I sought the biaxial strain in the (001) plane at which the mean nearest-neighbour distance of BaCaTi2O6 (Imm2) comes to 2.011 Å with a tolerance of 0.001 Å, running PBEsol calculations in VASP at several settings. Calculations are available only at the following settings: -2, -1, 0, +1 and +2 %.

At +1 %, the starting point, the result is 2.024 Å.

It is known that stretching a crystal usually moves its atoms apart. With the current value too high, this points me towards -1 %, where the result is 2.012 Å. With this result inside the tolerance, no further runs are needed. The search took two runs.